The aim is to find the biaxial strain in the (001) plane at which the mean nearest-neighbour distance of Mn3GaN (Pm-3m) reaches 2.0254 Å, within 0.0010 Å. Calculations with PBEsol in VASP 6.6.1 answer this. Only the settings -0.8, 0, +0.8 and +1.6 % were available for the runs.

We begin at 0 %. The result is 2.0174 Å.

The result so far is too low. It is known that stretching a crystal usually moves its atoms apart. The next run therefore uses +1.6 %. It gives 2.0255 Å.

This is close enough to the target value of 2.0254 Å. The search therefore ends.